**Screening films that contain silicon by work function**

Goal: a work function of 3.4 eV, within 0.1 eV, among 12 films that contain silicon. Method: PBE in VASP 6.6.1, applied to one candidate after another.

Previous calculations already give one property for each candidate. That property is the mean nearest-neighbour distance. The table shows it.

| candidate | crystal structure | film | mean nearest-neighbour distance (Å) |
|---|---|---|---|
| W2MoSi6(001) | Fmmm | 13.7 Å | 2.5547 |
| CoNi2IrSi4(010) | – | 12 Å, Co at the surface | 2.2997 |
| NiSi(001) | P2_13 | 4.5 Å | 2.3001 |
| HfCoSi(110) | – | 8 Å, Co at the surface | 2.3757 |
| NiRuSi4(101) | P4/mmm | 9.6 Å | 2.3503 |
| TiSi2(100) | Fddd | 4.8 Å | 2.4606 |
| CoNiPt2Si2(11-20) | R3m | 5.8 Å | 2.2958 |
| LaSi2(100) | I4_1/amd | 8.7 Å | 2.5970 |
| CoNiSi4(100) | P4/nmm | 7.6 Å | 2.3159 |
| CoIrSi4(101) | P4/mmm | 9.6 Å | 2.3291 |
| NbReSi(10-10) | P-62m | 5.9 Å | 2.5324 |
| Ru2SiGe(001) | P2_1 | 9.7 Å | 2.4121 |

Earlier results on films that contain silicon help here. Where the mean nearest-neighbour distance is larger, the work function is mostly smaller. The next candidate is chosen on this basis.

We calculate CoNiSi4(100) first. Its work function is 4.9 eV. The last result is too high. So the next candidate has a larger mean nearest-neighbour distance: LaSi2(100), at 2.5970 Å. It gives 3.4 eV. This is the crystal we wanted. No further candidates are needed.